# Tuning the density of MgCd5Te3S3 (Pm) through the biaxial strain in the (001) plane

In this section I look for the biaxial strain in the (001) plane that brings the density of MgCd5Te3S3 (Pm) to 4.78 g/cm³, within 0.01 g/cm³, with calculations done in GPAW 26.7.0 at the PBE level. Only the settings 0, +1.2, +2.4 and +3.6 % were available for the runs.

A first run was made at 0 % and gave 4.92 g/cm³. It is known that stretching a crystal usually lowers its density. As the current value was too high, this pointed towards +2.4 %, and that run returned 4.78 g/cm³. The run at +2.4 % gives 4.78 g/cm³, which meets the target of 4.78 g/cm³, so the search ends after two runs.